Crystals of space group P4/mbm: selection by effective hole mass

This section searches 9 crystals of space group P4/mbm for a crystal with an effective hole mass of 1.1 mₑ, allowing a deviation of 0.1 mₑ. Calculations with PBE in VASP 6.6.1 are carried out for one candidate after another.

Values of the minimum direct gap for the candidates are known from earlier calculations and are collected below.

| candidate | minimum direct gap (eV) |
|---|---|
| RbTlF4 | 2.8 |
| CsGeI3 | 0.6 |
| SrSnO3 | 1.9 |
| LiTaO3 | 2.7 |
| Na2HCl | 3.3 |
| CsPbI3 | 1.6 |
| Li2HCl | 3.1 |
| CsSnI3 | 0.6 |
| SrHfO3 | 3.9 |

Earlier results for crystals of space group P4/mbm show that those with a larger minimum direct gap mostly have a larger effective hole mass. This guides the choice of candidates.

Starting with Li2HCl, the search obtains an effective hole mass of 0.7 mₑ.

Because the last result is too low, the search moves to a crystal with a larger minimum direct gap, namely SrHfO3 (3.9 eV). The result is 1.3 mₑ.

From the last two results, a linear estimate puts the target at a minimum direct gap of about 3.6 eV. The best match among the remaining candidates is Na2HCl, with 3.3 eV. It gives 1.1 mₑ.

Since this result is within the tolerance of the target value, the search among the candidates is complete.